PBE calculations in the unnamed plane-wave code, one candidate at a time, seek a work function of 4.9 eV (within 0.1 eV) among 17 films with (11-20) faces that contain carbon.

Values of mean nearest-neighbour distance for the candidates, taken from earlier calculations:

```
candidate         crystal structure                    film  mean nearest-neighbour distance (Å)
NbSiC2(11-20)                  P3m1                   8.0 Å                               1.9241
W3AsC2(11-20)                     –  9 Å, As at the surface                               2.1327
TiNbAlC(11-20)               P6_3mc                   7.7 Å                               2.2563
Nb4PC2S(11-20)                P-6m2                   8.3 Å                               2.2452
TiTaAlC(11-20)                P-3m1                   7.7 Å                               2.2614
NbMo2CN2(11-20)                P3m1                   8.8 Å                               2.1061
HfTaC2(11-20)                  R-3m                   8.0 Å                               2.1760
VSiC2(11-20)                   P3m1                   4.7 Å                               1.8524
Si2Ge5C3(11-20)                 R3m                   3.5 Å                               1.9501
MoSiC2(11-20)                  P3m1                   7.8 Å                               1.8972
Si3GeSnC3(11-20)               P3m1                   6.8 Å                               1.9515
Ge3C(11-20)                   P-6m2                   5.5 Å                               2.1235
Nb3CN2(11-20)                 P-6m2                   9.0 Å                               2.1513
VSi3C4(11-20)                  P3m1                   4.7 Å                               1.8315
HfTaNb2C3(11-20)                R3m                   4.8 Å                               2.1077
TiTaC2(11-20)                  R-3m                   4.7 Å                               2.1439
Ti2AlC(11-20)              P6_3/mmc                   7.7 Å                               2.2239
```

Among films with (11-20) faces that contain carbon, those with a larger mean nearest-neighbour distance have mostly had a smaller work function in earlier results, and the choice of candidates follows this.

The search starts with VSiC2(11-20), whose work function comes out as 4.6 eV. Too low, hence a smaller mean nearest-neighbour distance. VSi3C4(11-20), at 1.8315 Å, gives 4.8 eV. This crystal meets the target 4.9 eV within the tolerance and ends the search after two runs.